At which share of Co replaced by Rh does the volume per atom of Co2CuAg (Cm) come to 14.11 Å³, within 0.06 Å³? I tried to answer this with MACE-MPA-0 calculations in MACE 0.3.16. Only the following settings could be computed: 0, 25, 50, 75 and 100 %.

The first calculation, at 75 %, comes out at 14.30 Å³.

Too high, but a single run does not show which way the value moves. A second run at 25 % gives 13.51 Å³.

The target falls somewhere between 25 % and 75 %. At 50 %, between the two, I get 13.98 Å³.

In the end no setting did the job. 50 % and 75 % are neighbours in the range, and the target of 14.11 Å³ lies between their results, but neither lands within the tolerance. The closer of the two is 50 %, with 13.98 Å³. A straight line between them would reach the target at about 60 %.